### Screening crystals of space group Cmmm that contain oxygen for a target shear modulus

Goal: find which of 8 crystals of space group Cmmm that contain oxygen has a shear modulus of 158 GPa, within 2 GPa. The shear modulus is calculated for one candidate at a time with MACE-MPA-0+D3(BJ) in MACE 0.3.16. Each candidate and its volume per atom, computed earlier:

| candidate | volume per atom (Å³) |
|---|---|
| SrCaZr2O6 | 13.799 |
| ZrTeO4 | 13.704 |
| GeTeO4 | 12.043 |
| Ba2CaTi3O9 | 12.418 |
| TiSiO4 | 9.097 |
| TaSbO4 | 13.842 |
| ScTaO4 | 11.970 |
| LiTa2AgO6 | 11.960 |

Among crystals of space group Cmmm that contain oxygen, a larger volume per atom has mostly gone with a lower shear modulus in earlier results, so that guides which candidate to try.

First candidate: GeTeO4, with a shear modulus of 60 GPa. Since the value is too low, LiTa2AgO6 is tried next for its smaller volume per atom of 11.960 Å³. It gives 92 GPa. To raise the result, the next crystal has a smaller volume per atom: TiSiO4, at 9.097 Å³. Its calculation gives 158 GPa. Found after three runs: this crystal is within the tolerance of the target value.